We look for the pressure that gives CsO (Immm) a lattice parameter a of 4.27 Å, to within 0.01 Å. Each run is a PET-MAD-S 1.6 calculation in UPET. Each run must use one of the listed settings. These are 0, 1, 2 and 4 GPa.

First try: 0 GPa. This gives 4.36 Å. Here the result is too high. It is known that pressure usually shortens the lattice parameters. Following this, we try 2 GPa. It yields 4.23 Å. Draw a straight line through the last two results. It hits the target at about 1.4 GPa. We run the nearest setting, 1 GPa, and get 4.29 Å. So no available setting works. The neighbours 1 GPa and 2 GPa bracket 4.27 Å, but both results fall outside the tolerance. 1 GPa is closest, with 4.29 Å. A straight line through the two results meets the target at roughly 1.3 GPa.

Here are the runs, in the order in which they were carried out.

```
pressure (GPa)  a (Å)
0                4.36
2                4.23
1                4.29
```